Screening crystals of space group Pmn2_1 that contain carbon by density

Here the target is a density of 3.5 g/cm³, within 0.2 g/cm³. There are 8 crystals of space group Pmn2_1 that contain carbon to choose from. We work through them one at a time with PBEsol in VASP 6.6.1.

The table below gives the known mean atomic mass of each candidate.

| candidate | mean atomic mass (u) |
|---|---|
| TaVCN | 64.5 |
| HgSnB2C | 70.6 |
| KLaC2O6 | 29.8 |
| HgGeB2C | 61.4 |
| WSiC2 | 59.0 |
| HgSiB2C | 52.5 |
| Ge7C | 65.1 |
| ZnSiB2C | 25.4 |

Among crystals of space group Pmn2_1 that contain carbon, a higher mean atomic mass mostly goes with a higher density. We use this to choose the next candidate. The first candidate is TaVCN. Its density comes out at 10.8 g/cm³. This is above the target. Next comes ZnSiB2C, whose mean atomic mass is lower: 25.4 u. It gives 3.4 g/cm³. This is the crystal we were looking for.